Calculations with PBE in VASP are used to find out at which biaxial strain in the (0001) plane the density of Co2PBr (P-6m2) equals 6.658 g/cm³, to within 0.009 g/cm³. The set of settings for which runs can be carried out is fixed to -1.5, -1, -0.5 and 0 %.

The search starts at 0 %, where the result is 6.557 g/cm³. So far the value is too low. It is known that stretching a crystal usually lowers its density, and this points to −1 % as the next setting. The run there returns 6.642 g/cm³. The last step helped without going far enough, so the search goes on to −1.5 %. There the result is 6.685 g/cm³. No available setting meets the tolerance. The neighbouring settings −1.5 % and −1 % give results on either side of 6.658 g/cm³, and of the two, −1 % comes closest with 6.642 g/cm³. Interpolating linearly between them places the target near −1.19 %.